### Finding a crystal with a chosen band gap among crystals that contain germanium

We search 11 crystals that contain germanium for one with a band gap of 2.446 eV, allowing 0.100 eV either way. Each candidate is calculated on its own, with WC in Quantum ESPRESSO. Keep in mind that the structures were first relaxed with r2SCAN, and only then were the values calculated with another method. We already have the mean atomic mass for all candidates, as listed here:

```
candidate     structure  mean atomic mass (u)
Cd2SiGeAs3P          P1                 72.66
Ge4P7N               R3                 43.45
Ge2SiN4          P2_1/m                 32.77
Mg2Si2GeO8         C2/m                 23.49
SiGe3C2            P3m1                 45.00
Ni4Si3Ge           Amm2                 48.96
In2CdGeAs4        I-42m                 89.30
GeN2               Pa-3                 33.55
Si2Ge3SnC6           Cm                 38.74
Cd2SiGeAs2P2         C2                 67.17
MgZnSi2GeO8          Cm                 26.65
```

Earlier results for crystals that contain germanium show that those with a higher mean atomic mass mostly have a smaller band gap. We use this to guide our choice.

We begin with Mg2Si2GeO8, and the result is 3.353 eV. Since the result is too high, the next candidate should have a higher mean atomic mass. We take Si2Ge3SnC6 (38.74 u) and get 1.083 eV. If we draw a straight line through the last two results, the target falls at a mean atomic mass of about 29.58 u. The closest remaining candidate is MgZnSi2GeO8 (26.65 u), which gives 2.472 eV. That is the crystal we wanted. The search ends here.